This section asks which of 9 crystals that contain vanadium reaches a density of states near the Fermi level of 0.575 states/eV per atom, to within 0.030 states/eV per atom. Candidates are calculated one by one with PBE in SIESTA.

Earlier calculations provide the volume per atom of the candidates. The following table summarises them.

\begin{tabular}{lrr}
\hline
candidate & structure & volume per atom (Å³) \\
\hline
Hf2VMoSi4 & Pmmm & 15.70 \\
HfVNi6 & P-6m2 & 12.04 \\
NaVS2 & R3m & 18.58 \\
VMoSi2Ge2 & F222 & 14.39 \\
TaV & P-3m1 & 16.47 \\
YVCoAg & Amm2 & 19.29 \\
VN & P-62m & 9.42 \\
NbVWSi6 & I4mm & 13.83 \\
VNiSi4 & R-3m & 14.33 \\
\hline
\end{tabular}

The choice of candidates rests on earlier results for crystals that contain vanadium. In these, the density of states near the Fermi level is mostly higher where the volume per atom is larger.

The first calculation is for NbVWSi6. It yields a density of states near the Fermi level of 0.288 states/eV per atom. A result that is too low calls for a larger volume per atom. The candidate Hf2VMoSi4 has 15.70 Å³. It yields 0.827 states/eV per atom. A straight line through the last two points indicates a volume per atom of about 14.83 Å³, and VMoSi2Ge2, whose volume per atom of 14.39 Å³ is the nearest among the rest, returns 0.595 states/eV per atom. This value is within the tolerance. The search thus ends after three runs with this crystal.